The task is to find the biaxial strain in the (0001) plane at which the mean nearest-neighbour distance of HfNb2VC4 (R3m) reaches 2.2124 Å, within 0.0009 Å. Calculations with PBE in VASP answer it. The search is limited to -1, -0.5, 0, +0.5 and +1 %. Runs cannot be made at any other setting.

The opening run uses −1 %. It yields 2.1963 Å. The value so far is too low. It is known that stretching a crystal usually moves its atoms apart. The next setting is therefore −0.5 %. It gives 2.2011 Å. The last two runs suggest, on a straight line, a setting of about +0.68 %. The nearest available one is +0.5 %. At +0.5 %, the value is 2.2106 Å. Right direction, too small a step. The search continues at +1 %. It gives 2.2153 Å. No available setting reaches 2.2124 Å within the tolerance. The target lies between the results of +0.5 % and +1 %, which are neighbours. Of these, +0.5 % is closer, at 2.2106 Å. The line joining the two results meets the target at about +0.69 %.